Screening crystals of three elements by volume per atom

The question is which of 13 crystals of three elements reaches a volume per atom of 20.068 Å³, within 0.500 Å³. I compute the candidates one by one with r2SCAN in the unnamed code. Each candidate's mean atomic mass is known beforehand and appears below.

```json
[
  {"candidate": "Hf4C3O (R-3m)", "mean atomic mass (u)": 96},
  {"candidate": "CaSbO3 (cubic perovskite)", "mean atomic mass (u)": 42},
  {"candidate": "Ni2BC (P2_1/m)", "mean atomic mass (u)": 35},
  {"candidate": "GaRu3Ge2 (P6_3/mmc)", "mean atomic mass (u)": 86},
  {"candidate": "Li3VO4 (Pmn2_1)", "mean atomic mass (u)": 17},
  {"candidate": "CaZn3Ga (I4mm)", "mean atomic mass (u)": 61},
  {"candidate": "GaFeO3 (R32)", "mean atomic mass (u)": 35},
  {"candidate": "Mg4Zn3O7 (C2/m)", "mean atomic mass (u)": 29},
  {"candidate": "Mg3Sn2S2 (R-3m)", "mean atomic mass (u)": 53},
  {"candidate": "NbW4Mo (C2/m)", "mean atomic mass (u)": 154},
  {"candidate": "Cu6SiO8 (F-43m)", "mean atomic mass (u)": 36},
  {"candidate": "HgCdTe2 (P-4m2)", "mean atomic mass (u)": 142},
  {"candidate": "Fe2TeSe3 (Pm)", "mean atomic mass (u)": 79}
]
```

For crystals of three elements, a higher mean atomic mass has mostly gone with a larger volume per atom in earlier results, and this guided my choice.

1. The first candidate is Ni2BC, with a volume per atom of 8.042 Å³.
2. The result is too low. I move to a higher mean atomic mass and try Hf4C3O (96 u), which gives 12.397 Å³.
3. That is too low, so I take a crystal with a higher mean atomic mass next: HgCdTe2, with 142 u. It gives 35.365 Å³.

I am ending the search without a match. From the results so far and the rule that guided the search, the crystal I want should have a mean atomic mass between 96 u and 142 u, but none of the untried candidates falls in that range. The closest result was that of Hf4C3O, at 12.397 Å³.